### Crystals that contain calcium: picking a crystal with the desired electronic permittivity

The task is to find, among 8 crystals that contain calcium, one whose electronic permittivity is 4.29 within 0.10. The electronic permittivity comes from PBEsol calculations in VASP, run for one candidate at a time. Earlier calculations give the minimum direct gap for every candidate, listed below.

| candidate | minimum direct gap (eV) |
|---|---|
| CaZn3O4 (I-42m) | 1.5 |
| CaZrMoO6 (P312) | 2.9 |
| Ca2HfSnO6 (P4/mmm) | 3.2 |
| Ca2HfTiO6 (P4/mmm) | 2.0 |
| K2CaH4 (I4/mmm) | 3.3 |
| CaZn3O4 (R-3m) | 1.6 |
| Ca2ScVO6 (I4/m) | 1.6 |
| SrCa2As2 (P-3m1) | 1.7 |

Among crystals that contain calcium, a larger minimum direct gap has mostly gone with a lower electronic permittivity in earlier results, so the next candidate is chosen accordingly.

I started with Ca2HfTiO6 and got an electronic permittivity of 5.27.

The result is above the target, so I moved to a crystal with a larger minimum direct gap, namely CaZrMoO6 at 2.9 eV. It gives 4.90.

To bring the value down, the next candidate has a larger minimum direct gap: Ca2HfSnO6 (3.2 eV). The result is 4.29.

The value is acceptably close to 4.29, which makes this crystal the answer.